# Selecting from crystals of space group I-4 by band gap

Task: among 16 crystals of space group I-4, find one whose band gap is 3.79 eV, within 0.20 eV. The band gap comes from GLLB-SC calculations in GPAW 26.7.0, done one at a time. The structures were relaxed with a different method, PBEsol, before these calculations.

The mean atomic mass of every candidate is known beforehand:

```
candidate  mean atomic mass (u)
TiZnCdSe4                 77.36
AlGaCdTe4                102.79
Zr2HfGeO8                 46.80
BPO4                      17.63
Ga2CdSe4                  81.11
ZnCdSiTe4                102.33
Ga2CdS4                   54.30
Al2CdTe4                  96.68
MgCdGe2P4                 50.73
ZnGa2S4                   47.58
Ga2CdTe4                 108.89
In2CdSe4                  93.99
SiSnS4                    45.84
Si4GeC5                   24.50
CdGePbSe4                101.16
Zn4SiGeO8                 35.02
```

Previous results for crystals of space group I-4 suggest a link: a higher mean atomic mass mostly comes with a smaller band gap. The choice of candidates follows this.

The first calculation, for TiZnCdSe4, gives 1.55 eV. Too low. The search moves to a lower mean atomic mass and takes MgCdGe2P4 (50.73 u). Its result is 2.35 eV. The value lies below the target, so the next candidate needs a lower mean atomic mass. Zn4SiGeO8, with 35.02 u, gives 4.67 eV. Joining the last two results by a straight line suggests a mean atomic mass of about 40.98 u. SiSnS4, at 45.84 u, is the nearest remaining candidate and gives 3.84 eV. This crystal meets the target, which ends the search after four runs.